# A wanted density among crystals that contain sulfur: work so far

The task is to find, among 11 crystals that contain sulfur, a crystal whose density is 2.5 g/cm³ to within 0.2 g/cm³. Each candidate is calculated separately using VASP with PBE. The following table lists the known mean atomic mass for each candidate.

```
candidate   structure  mean atomic mass (u)
Mg2ZnS3        Cmc2_1                 35.03
Mo2S           P6/mmm                 74.65
ZnCd2SeS2       P-3m1                 72.22
Sb3S       Cu3Au type                 99.34
Y3S            P4/mmm                 74.69
ZnCd2Te2S      P4/mmm                 96.24
ZnCd2S3         I-4m2                 64.40
Ge4S             Pmma                 64.52
Si4S            Im-3m                 28.88
Mg3Cd2S5           P1                 45.80
BeCd3S2        P6/mmm                 68.39
```

I used a trend from earlier results for crystals that contain sulfur. Those with a higher mean atomic mass mostly also have a higher density.

The first calculation, for ZnCd2SeS2, gives 5.9 g/cm³. Since the result is too high, I moved to Si4S, whose mean atomic mass is lower at 28.88 u. The result is 2.6 g/cm³. This is the crystal I was looking for, so the search ends after two runs.